Using PBEsol in VASP 6.6.1, I searched for the pressure at which MnNi (CsCl type) has a Fermi velocity of 3.448 ×10⁵ m/s, to within 0.005 ×10⁵ m/s. The available runs cover 0, 4, 8 and 16 GPa and nothing in between.

My first calculation is at 0 GPa. It gives 3.543 ×10⁵ m/s. My first run used a setting at one end of the available range, and the value came out too high. That left only the settings on one side. I ran 4 GPa next, and it gave 3.542 ×10⁵ m/s.

The value moved toward the target but not enough, so I try 8 GPa, further along. It gives 3.517 ×10⁵ m/s. A straight line through the last two runs reaches the target at about 19.0 GPa. The nearest setting available is 16 GPa, which gives 3.449 ×10⁵ m/s. This result meets the target within the tolerance, and four runs were enough.

Below is the full set of runs mentioned above, from first to last.

<table>
<tr><th>pressure (GPa)</th><th>mean Fermi velocity (×10⁵ m/s)</th></tr>
<tr><td>0</td><td>3.543</td></tr>
<tr><td>4</td><td>3.542</td></tr>
<tr><td>8</td><td>3.517</td></tr>
<tr><td>16</td><td>3.449</td></tr>
</table>